We look for the biaxial strain in the (110) plane that gives V3Co (Pm-3n) an in-plane stress of 7.602 GPa, within 0.900 GPa, using HSE06 calculations in the unnamed code. The available runs cover -2, -1, +1 and +2 % and nothing in between.

The search opens at −1 %, where the result is −4.530 GPa.
So far the result is too low, and more stretching needs more tensile stress. That points the search toward +2 %, where the value becomes 7.959 GPa.
The value meets the target of 7.602 GPa within the tolerance. The search is complete after two runs.
To hit 7.602 GPa exactly, interpolation between the runs suggests a setting of about +1.91 %.